I look for the biaxial strain in the (0001) plane that gives Zr2CN (R-3m) an in-plane stress of -2.94 GPa, within 0.50 GPa. Method: PBEsol, run in VASP. Runs are possible at -1, -0.5, +0.5 and +1 % only.

The first run, at +1 %, gives 5.00 GPa.

I need to correct a value that is too high. Given that more stretching needs more tensile stress, the setting to try is +0.5 %. It yields 2.55 GPa.

A linear estimate gives about -0.62 %. I take -0.5 %, the nearest setting, and get -2.65 GPa.

This is close enough to -2.94 GPa. The search ends after three runs.